Which of 13 crystals of space group P6_3/mmc has a density of 12.2 g/cm³, within 0.4 g/cm³? The density is calculated with PET-MAD-S 1.6 in UPET, one candidate at a time. The mean atomic mass is already known for every candidate:

| candidate | mean atomic mass (u) |
|---|---|
| CaCuSb | 75.13 |
| CdAu3 | 175.83 |
| Ca2Sn | 66.29 |
| Nb4SiC3 | 54.47 |
| ScRe2 | 139.13 |
| Zr3Hf | 113.04 |
| Ag3Au | 130.15 |
| CdTe | 120.00 |
| LiCdCu2 | 61.61 |
| RbCl | 60.46 |
| Li9Ge4 | 27.15 |
| Li3Sb | 35.65 |
| NaAu2 | 138.98 |

The choice draws on earlier results for crystals of space group P6_3/mmc: there, a higher mean atomic mass usually comes with a higher density. Candidate one is Ca2Sn, at 3.7 g/cm³. A higher mean atomic mass should raise the result, so ScRe2 (139.13 u) follows and gives 13.6 g/cm³. Linear estimate: a mean atomic mass of about 128.83 u. Nearest remaining candidate: Ag3Au, at 130.15 u, giving 12.3 g/cm³. The search ends here. This crystal meets the target of 12.2 g/cm³.